Selecting from crystals that contain zinc by mean nearest-neighbour distance

Among 12 crystals that contain zinc, the aim is a mean nearest-neighbour distance of 2.2900 Å within 0.0300 Å. Candidates are calculated one after another with LDA in CP2K. For each candidate, the table gives the known mean atomic mass.

| candidate | mean atomic mass (u) |
|---|---|
| ZnHgSe2 (Cm) | 106.0 |
| ZnCd2HgSe4 (Pm) | 100.8 |
| ZnCuAgSnS4 (I-4) | 60.5 |
| ZnCdTeSe (P3m1) | 96.1 |
| ZnGeAs2 (I-42d) | 72.0 |
| ZnCd2Te3 (Imm2) | 112.2 |
| Zn3Al2Si3N8 (Pm) | 27.9 |
| Zn2GaCuS4 (I-42m) | 49.0 |
| Zn2GaInNi4 (Pmmm) | 68.8 |
| LaZnNi (P-62m) | 87.7 |
| Mg3ZnO4 (P4mm) | 25.3 |
| Zn5CdAs4 (P-42m) | 73.9 |

For crystals that contain zinc, earlier results point to a trend: a higher mean atomic mass mostly comes with a larger mean nearest-neighbour distance. The choice of candidates follows it. A first calculation, for Mg3ZnO4, yields a mean nearest-neighbour distance of 1.9790 Å. This is too low, so a crystal with a higher mean atomic mass comes next: Zn2GaInNi4, whose mean atomic mass is 68.8 u. It gives 2.4671 Å. A straight line through the last two results puts the target at a mean atomic mass of about 53.0 u. Of the candidates left, Zn2GaCuS4 comes nearest (49.0 u), and it gives 2.2675 Å. Since the result falls within the tolerance of the target, this crystal is the answer and the search ends.